We look for a crystal among 8 crystals that contain cadmium whose Young's modulus is 45.1 GPa, to within 2.0 GPa. Each candidate is calculated in turn with rVV10, using VASP 6.6.1. The following table lists the volume per atom of each candidate, taken from earlier calculations.

| candidate | structure | volume per atom (Å³) |
|---|---|---|
| Al2Cd2Se5 | P-3m1 | 25.6 |
| CdCoSe2 | P-4m2 | 24.4 |
| CdPbS2 | P4/mmm | 24.4 |
| CdI2 | CdI2 type | 36.8 |
| CdI2 | R-3m | 36.8 |
| CdCl2 | R-3m | 25.3 |
| CdSnS2 | P4/mmm | 23.3 |
| CdNiCl4 | C2/m | 22.4 |

Earlier results for crystals that contain cadmium show that those with a larger volume per atom mostly have a lower Young's modulus. This guides the choice of the next candidate.

For CdPbS2, the first crystal calculated, the result is 74.5 GPa.

To bring the value down, we go to a larger volume per atom. The candidate CdI2 (CdI2 type), at 36.8 Å³, gives 22.4 GPa.

The result lies below the target. We therefore move to a smaller volume per atom and calculate Al2Cd2Se5 (25.6 Å³), which yields 45.5 GPa.

This is the crystal that was looked for, so the search ends here.